Which of these 9 crystals that contain lead reaches a maximum zone-centre phonon frequency without LO shift of 759.2 cm⁻¹, to within 20.0 cm⁻¹? To find out, we run PBE calculations in the unnamed code, one crystal after another. The table below lists the volume per atom of each candidate, taken from earlier calculations.

| candidate | volume per atom (Å³) |
|---|---|
| K2SiPbTe4 (C2/m) | 34.29 |
| HgPbS2 (P-4m2) | 31.46 |
| SrHf2PbO6 (I-42m) | 14.12 |
| SrTi2PbO6 (I-42m) | 12.33 |
| ZnPbSe2 (I4/mcm) | 24.17 |
| SrZr2PbO6 (I-42m) | 14.30 |
| Hg2PbP2 (P-4m2) | 24.10 |
| SrZr2PbO6 (Pmm2) | 14.82 |
| ZrSnPb2O6 (P4/mmm) | 14.35 |

Previous results for crystals that contain lead show maximum zone-centre phonon frequency without LO shift mostly decreasing as volume per atom increases, so the candidates are chosen with that in mind. We start with ZnPbSe2, which gives 210.4 cm⁻¹. Below target. Going to a smaller volume per atom, we calculate SrTi2PbO6 (12.33 Å³) and get 775.3 cm⁻¹. The result lies within the tolerance, which makes this crystal the answer.